Maximum zone-centre phonon frequency without LO shift across crystals of space group Pmm2: looking for a match to the target

This entry follows a search among 9 crystals of space group Pmm2 for a maximum zone-centre phonon frequency without LO shift of 207.2 cm⁻¹, to within 7.0 cm⁻¹. Each candidate was calculated in turn with PET-OMat-S in UPET.

For reference, here is the mean nearest-neighbour distance of every candidate, taken from previous calculations.

| candidate | mean nearest-neighbour distance (Å) |
|---|---|
| In4SbAs2P | 2.6577 |
| Nb4AsP3 | 2.5576 |
| NiPdPtRu3 | 2.5702 |
| ZrTiMo2N4 | 2.1594 |
| Cu5AgSn2 | 2.6675 |
| CoCu2RhIr2 | 2.5775 |
| Co3Ni2Pd3 | 2.5514 |
| Ge2SnAs | 2.8047 |
| CoNiPtRu | 2.5550 |

For crystals of space group Pmm2, previous calculations suggest a simple rule: where the mean nearest-neighbour distance is larger, the maximum zone-centre phonon frequency without LO shift is mostly lower. The next candidate is picked accordingly. Starting with In4SbAs2P, the calculated maximum zone-centre phonon frequency without LO shift is 284.9 cm⁻¹. Since the value is too high, the next candidate should have a larger mean nearest-neighbour distance. That is Ge2SnAs, at 2.8047 Å, and it yields 166.1 cm⁻¹. The value falls short, which points to a crystal with a smaller mean nearest-neighbour distance. Next is Cu5AgSn2 (2.6675 Å), giving 202.6 cm⁻¹. This crystal is the one we were looking for, so the search stops here.